## The effective electron mass of crystals of space group P2_1/c: a search for a set value

Which of 8 crystals of space group P2_1/c has an effective electron mass of 1.12 mₑ, within 0.03 mₑ? We calculate the effective electron mass for one candidate at a time, with PBE in CP2K. We did not relax the structures again. They had been relaxed with PBEsol before.

Earlier calculations give the band gap of each candidate. The table below lists them.

| candidate | band gap (eV) |
|---|---|
| YScAl2O6 | 3.310 |
| BaPTe3 | 0.976 |
| BaPSe3 | 2.079 |
| SrSc2ZrO6 | 3.060 |
| CsInS3 | 2.054 |
| TaNO | 1.972 |
| BaPS3 | 3.107 |
| PbS2O5 | 3.632 |

We choose the next candidate with a rule from earlier results. For crystals of space group P2_1/c, the effective electron mass is mostly larger when the band gap is larger.

We start with BaPTe3. The result is 0.47 mₑ. The result is too low. A crystal with a larger band gap should help. We choose BaPSe3, at 2.079 eV, and get 0.89 mₑ. Too low. We need a larger band gap, so we take SrSc2ZrO6 (3.060 eV). It gives 1.27 mₑ. The search ends here without a match. From the results so far and the rule behind the search, the wanted crystal should have a band gap between 2.079 eV and 3.060 eV. No untried candidate falls in that range. The closest result was that of SrSc2ZrO6, at 1.27 mₑ.